This page tracks a search for the strain along [11-20] under uniaxial stress that brings the volume per atom of GaIn5N6 (P3m1) to 14.94 Å³ within 0.01 Å³, with each run done in SIESTA at the PBEsol level. The settings open to us are -3, -2, -1 and 0 %, and no runs are possible in between.

Starting from 0 %, the result is 15.12 Å³.

Our current value is too high. Physics points the way here: stretching a crystal usually gives it more volume. Following that, we moved to -1 % and obtained 15.07 Å³.

Drawing a straight line through the last two results puts the target near -3.6 %, so we run at -3 %, the closest setting available, and get 14.94 Å³.

With that, the result sits within the tolerance of the target, and the search closes after three runs.